### Which of the crystals that contain bromine has the wanted band gap

Among 9 crystals that contain bromine, which one has a band gap of 2.1 eV, within 0.2 eV? Calculations with BLYP in VASP check one candidate at a time. All structures had been relaxed with PBEsol first. That is a different method from the one used here. Known values of the mean atomic mass for all candidates:

```
candidate,mean atomic mass (u)
K2ScTlBr6 (Fm-3m),81
SrHgBr3 (R3c),106
K5BrCl4 (R-3m),42
Na5BrCl4 (R-3m),34
K2GaTlBr6 (Fm-3m),83
Cs2Ag4IBrCl4 (Pm),87
K2TlSbBr6 (Fm-3m),88
Li5BrCl4 (R-3m),26
K2AlTlBr6 (Fm-3m),79
```

We choose by mean atomic mass. For crystals that contain bromine, a higher mean atomic mass has mostly gone with a smaller band gap.

We begin with K2ScTlBr6 and get 2.7 eV. This is too high, so we need a higher mean atomic mass. Cs2Ag4IBrCl4 has 87 u. Its result is 2.2 eV. So this is the crystal we wanted. It meets 2.1 eV.